To find a crystal among 11 crystals of space group P4/mmm that contain oxygen whose density is 6.11 g/cm³, within 0.20 g/cm³, we run PBEsol calculations in VASP 6.6.1 for one candidate at a time. We already know the mean atomic mass of every candidate, as the table below shows.

| candidate | mean atomic mass (u) |
|---|---|
| WMoTe2O12 | 45.44 |
| Rb2Sn2O5 | 54.26 |
| La2ScTiO6 | 46.66 |
| Mg5CdO6 | 27.49 |
| Sr3HfMn2O9 | 46.35 |
| Ba2VInO6 | 53.64 |
| Ba2Ca2Cu3HgO8 | 54.63 |
| TiPb3O6 | 76.55 |
| Hf3TiO8 | 59.28 |
| MnFePb2O6 | 62.12 |
| Sr2TaBiO6 | 66.12 |

Since earlier results for crystals of space group P4/mmm that contain oxygen show that a higher mean atomic mass mostly goes with a higher density, this trend serves as a guide in the search.

The first candidate is Mg5CdO6, and its density comes out as 4.49 g/cm³.

Since the result is too low, we move to WMoTe2O12, whose mean atomic mass of 45.44 u is higher. Its result is 5.55 g/cm³.

The last two results, taken along a straight line, point to a mean atomic mass of about 54.92 u. Among those left, Ba2Ca2Cu3HgO8 with 54.63 u is nearest, and it gives 6.16 g/cm³.

The result for Ba2Ca2Cu3HgO8, 6.16 g/cm³, is within the tolerance, so the search ends here after three runs.